Which of 12 films that contain sulfur has an ionisation energy of 6.262 eV, within 0.100 eV? To answer this, PBEsol calculations in VASP were run for one candidate at a time.

The table below records the mean nearest-neighbour distance of each candidate, taken from earlier calculations.

```
candidate,crystal structure,film,mean nearest-neighbour distance (Å)
MgZn2S3(100),I-4m2,7.7 Å,2.30
K2S3(100),Cmc2_1,14.3 Å,2.50
Ga4CdAs4S(11-20),R3m,4.0 Å,2.37
LiYS2(11-20),R-3m,5.8 Å,2.56
MgCdTeS(11-20),P3m1,4.3 Å,2.49
CdBiS2Cl(001),Pnma,18.8 Å,2.57
BaS(110),rock salt,11.2 Å,3.08
ZnHgS2(11-20),P3m1,5.9 Å,2.32
Ba2ZrS4(100),I4/mmm,7.4 Å,2.66
MgZn2HgS4(11-20),P3m1,3.9 Å,2.30
CdHgTeS(11-20),P3m1,4.4 Å,2.52
K2S(111),antifluorite,12.7 Å,3.17
```

Earlier results for films that contain sulfur showed that those with a larger mean nearest-neighbour distance mostly had a lower ionisation energy. This trend guided the choice of candidates. The first calculation, for LiYS2(11-20), returned 4.447 eV. Since the value fell short of the target, MgZn2S3(100) was chosen for its smaller mean nearest-neighbour distance of 2.30 Å. Its result was 6.220 eV. This crystal met the target, so the search stopped here.